Ionisation energy across films with (100) faces: searching for a target value

Out of 9 films with (100) faces, the goal is one with an ionisation energy of 6.23 eV, within 0.08 eV. Candidates are calculated one after another with PBEsol+D3 in GPAW. Before these calculations, the structures had been relaxed with a different method, PBEsol. The band gap of every candidate is available from previous calculations, listed below.

\begin{tabular}{lrrr}
\hline
candidate & crystal structure & film & band gap (eV) \\
\hline
ZnGeN2(100) & Pna2\_1 & 8.2 Å & 1.202 \\
In2SeS(100) & Pmn2\_1 & 6.0 Å & 0.657 \\
GaInO3(100) & C2/m & 19.1 Å & 1.612 \\
SnO2(100) & P4\_2/mnm & 11.9 Å & 1.305 \\
AlGaS3(100) & C2/m & 15.1 Å & 0.887 \\
Al3Sb2P(100) & Imm2 & 10.5 Å & 0.600 \\
Ga2O3(100) & C2/m & 11.9 Å & 2.210 \\
AlGaInN3(100) & P2\_1 & 9.8 Å & 1.378 \\
Ga3AsP2(100) & Imm2 & 7.8 Å & 1.122 \\
\hline
\end{tabular}

For films with (100) faces, previous results suggest that the band gap and the ionisation energy tend to rise together. So a candidate with a larger band gap is likely to have a higher ionisation energy as well. For SnO2(100), the first one tried, the ionisation energy is 7.87 eV. We are above the target, so I chose Al3Sb2P(100), which has a smaller band gap (0.600 eV). The calculation gives 5.14 eV. Drawing a straight line through the last two points, the target sits near a band gap of 0.881 eV. The closest remaining crystal is AlGaS3(100), at 0.887 eV, which gives 6.27 eV. So this crystal is the one, found after three runs.